**Tuning the lattice parameter a of GaP (R-3m) through the pressure**

We look for the pressure that brings the lattice parameter a of GaP (R-3m) to 3.68 Å, with a tolerance of 0.01 Å. The calculations use MACE-MPA-0 as implemented in MACE 0.3.16. Runs are only possible at the following settings: 0, 4, 8 and 12 GPa.

The search begins at 0 GPa, with a result of 3.81 Å. So far the value is too high. Since pressure usually shortens the lattice parameters, the next run moves to the side that this points to, with 4 GPa, and gives 3.76 Å. A straight line through the last two runs reaches the target at about 10.4 GPa. The nearest available setting is 12 GPa, which gives 3.67 Å. With the result inside the tolerance around the target of 3.68 Å, the search is complete.